Screening of crystals of space group R3 for a target effective hole mass

Calculations with PBE in VASP were run one candidate at a time to find which of 13 crystals of space group R3 gives an effective hole mass of 1.67 mₑ within 0.20 mₑ. The table below records the minimum direct gap of each candidate, as obtained in earlier calculations.

```
candidate,minimum direct gap (eV)
HfZnCdGeO6,2.321
Li2NbVO6,2.704
ScInBi2O6,3.193
LaYCr2O6,1.509
AlBiO3,2.693
Ga3InO6,1.975
NaLiNb2S6,1.081
BaZrFe2O6,0.979
Na2TaNbS6,1.037
Li2HfWSe6,0.469
Sc2AlGaSe6,1.272
Al2CdGeO6,2.597
Ga2InP3,0.802
```

Earlier results for crystals of space group R3 showed that those with a larger minimum direct gap mostly had a larger effective hole mass. This trend was used to choose the next candidate.

The first candidate was ScInBi2O6, with an effective hole mass of 4.34 mₑ. With the result too high, the search moved to a smaller minimum direct gap: Ga3InO6 (1.975 eV), which gave 1.59 mₑ. The target of 1.67 mₑ was met by Ga3InO6, at 1.59 mₑ, after two runs.